### Finding the biaxial strain in the (001) plane that gives ZrNbN2 (P4/mmm) its wanted Fermi velocity

At which biaxial strain in the (001) plane does the Fermi velocity of ZrNbN2 (P4/mmm) reach 8.483 ×10⁵ m/s, within 0.010 ×10⁵ m/s? Calculations with PBEsol in Quantum ESPRESSO 7.5 answer this. The available runs use -0.5, 0, +0.5 and +1 %, and nothing lies in between.

The search begins at 0 %, which gives 8.545 ×10⁵ m/s. The value is too high, but one run cannot tell us the direction. So we try -0.5 % and obtain 8.594 ×10⁵ m/s. From a straight line through the last two points, the target lies at about +0.63 %. The nearest setting, +0.5 %, gives 8.502 ×10⁵ m/s. We continue in the same direction to +1 %, since the last step did not go far enough. The result is 8.450 ×10⁵ m/s. Since 8.483 ×10⁵ m/s falls between the results of the adjacent settings +0.5 % and +1 %, and both lie outside the tolerance, no setting succeeds. The nearest is +0.5 % with 8.502 ×10⁵ m/s. A linear estimate puts the target at roughly +0.68 %.